**Finding the pressure that gives AlAs (zinc blende) a target density**

Target: a density of 3.67 g/cm³ for AlAs (zinc blende), within 0.04 g/cm³. I vary the pressure and calculate with PBE, using the unnamed code. Only -2, -1, 0, 1.8, 4.2, 9, 18, 30, 45 and 60 GPa can be computed, so I stay with those.

I start at 0 GPa. It gives 3.60 g/cm³. The value so far is too low. Since pressure raises the density, I moved to 30 GPa, which gave 4.67 g/cm³. A linear estimate gives about 2.0 GPa. I take 1.8 GPa, the nearest setting, and get 3.69 g/cm³. This result is within the tolerance, so no further runs are needed.